### Searching crystals that contain antimony for a target estimated Vickers hardness

Which of 12 crystals that contain antimony has an estimated Vickers hardness of 3.70 GPa, within 0.08 GPa? The estimated Vickers hardness is calculated with PET-OMAD-S+D3(BJ) in UPET 0.3.1, one candidate at a time.

From earlier calculations, the formation energy of every candidate is already known.

```
candidate      structure  formation energy (eV/atom)
Al2GaIn3Sb6           Cm                       0.000
GaAlSb2            I-42d                      −0.046
GaIn2Sb2As          Imm2                      −0.042
Ga3SbAsP            Imm2                      −0.202
Al2InSb2As         I-4m2                      −0.085
In3SbAsP            Imm2                      −0.065
Al3GaSb2As2           Pm                      −0.178
Ga4SbAs2P          P-42m                      −0.214
AlGaInSbAs2           C2                      −0.148
Al2GaInSb4            P1                      −0.021
AlSb         zinc blende                      −0.030
In5SbAs2P2         I-4m2                      −0.092
```

For crystals that contain antimony, earlier results show that the estimated Vickers hardness is mostly lower when the formation energy is higher, so the next candidate is chosen with that in mind.

Al3GaSb2As2 comes first. Its estimated Vickers hardness is 4.78 GPa. Since the value is too high, Al2InSb2As follows, with its higher formation energy of −0.085 eV/atom. The result is 3.50 GPa. The last two results, joined by a straight line, suggest a formation energy of about −0.100 eV/atom. Among the remaining crystals, In5SbAs2P2 at −0.092 eV/atom is closest. It gives 3.70 GPa. This crystal meets the target within the tolerance, which ends the search.